# Which biaxial strain in the (0001) plane gives AlN (wurtzite) the density I want

At which biaxial strain in the (0001) plane does the density of AlN (wurtzite) reach 3.246 g/cm³, within 0.006 g/cm³? I answered this with MEAM calculations in LAMMPS 22 Jul 2025. The only settings available for runs are -1, 0, +1 and +2 %.

The first run, at 0 %, gives 3.260 g/cm³. The result so far is too high. Since stretching a crystal usually lowers its density, I moved to +1 %, which gives 3.228 g/cm³. Result of the search: no setting fits. 3.246 g/cm³ falls between the results for the neighbouring settings 0 % and +1 %, outside the tolerance of both. Closest is 0 % (3.260 g/cm³). A straight line through the two results crosses the target at about +0.4 %.